Hunting for a particular electron affinity among single layers that contain chlorine

Among 9 single layers that contain chlorine, is there one whose electron affinity comes to 5.5 eV, within 0.1 eV? The electron affinity of each candidate is worked out in turn, using LDA in GPAW. The structures used here come from an earlier relaxation with rev-vdW-DF2, a different method from the one used for the values.

Here are the candidates alongside their band gap, as found in earlier calculations.

```json
[
  {"candidate": "MnCl2", "band gap (eV)": 1.264},
  {"candidate": "GeSnPCl", "band gap (eV)": 1.146},
  {"candidate": "CrCl3", "band gap (eV)": 1.551},
  {"candidate": "CoIrCl6", "band gap (eV)": 0.968},
  {"candidate": "PbHClO", "band gap (eV)": 3.214},
  {"candidate": "MnGeCl6", "band gap (eV)": 0.573},
  {"candidate": "PbCl2", "band gap (eV)": 2.875},
  {"candidate": "MgCl2", "band gap (eV)": 5.809},
  {"candidate": "Ag2ReCl6", "band gap (eV)": 0.385}
]
```

Earlier results for single layers that contain chlorine show that those with a larger band gap mostly have a smaller electron affinity, which helps to guide the choice.

1. The first candidate is Ag2ReCl6, with an electron affinity of 5.9 eV.
2. The last result is too high. Going to a larger band gap means GeSnPCl, with 1.146 eV, and its result is 4.5 eV.
3. A straight line through the last two results puts the target at a band gap of about 0.602 eV. The nearest of the remaining candidates is MnGeCl6, at 0.573 eV, and it gives 5.5 eV.

This is the crystal being sought, so the search ends here.